Crystals that contain oxygen: selection by density

The aim is to find, among 9 crystals that contain oxygen, one with a density of 6.1 g/cm³ to within 0.2 g/cm³. Candidates are calculated one after another using SevenNet-l3i5 in SevenNet.

Each candidate's mean atomic mass, known beforehand, is given in the following table.

| candidate | mean atomic mass (u) |
|---|---|
| ZrSn3O8 (Fmm2) | 47.9 |
| CaTiO3 (R3m) | 27.2 |
| HfSiSn2O8 (Pmmm) | 47.7 |
| LiFeP2O7 (P2_1) | 21.5 |
| TiSn2O6 (C222) | 42.4 |
| ZrTi2NbO8 (C222) | 34.0 |
| SrRuO3 (cubic perovskite) | 47.3 |
| LaAgSO (I-4m2) | 73.7 |
| In2Pb3O6 (I4/mmm) | 86.1 |

Previous results show a trend within crystals that contain oxygen: a higher mean atomic mass mostly goes with a higher density. The search uses this to choose. For the first candidate, LiFeP2O7, the density comes out as 2.9 g/cm³. The value is below the target. Moving to a higher mean atomic mass, the search turns to HfSiSn2O8 (47.7 u), which gives 6.8 g/cm³. A linear estimate puts the target at a mean atomic mass of about 43.0 u. Of the remaining crystals, TiSn2O6 is nearest, at 42.4 u, and it yields 3.1 g/cm³. A straight line through the last two results places the target at a mean atomic mass of about 46.7 u. Of the remaining candidates, SrRuO3 comes closest (47.3 u), and it gives 6.2 g/cm³. With this value inside the tolerance, the search is complete after four runs.